## Finding the strain along [010] under uniaxial stress that gives CoCuAg2 (Ama2) a chosen transverse strain

The question here is at which strain along [010] under uniaxial stress the transverse strain of CoCuAg2 (Ama2) reaches -0.733 %, to within 0.070 %. We answer it with PBEsol calculations in VASP. The available settings are -2, -1, +1 and +2 %. Any answer therefore has to be one of these values.

A first run at -1 % returns 0.369 %. The result so far is too high. Since a crystal that is stretched in one direction usually shrinks across it, the next setting should lie on the side that corrects this, so we ran +2 %, which gave -0.693 %. This meets the target within the tolerance, and the search stops here. All together, two runs were made.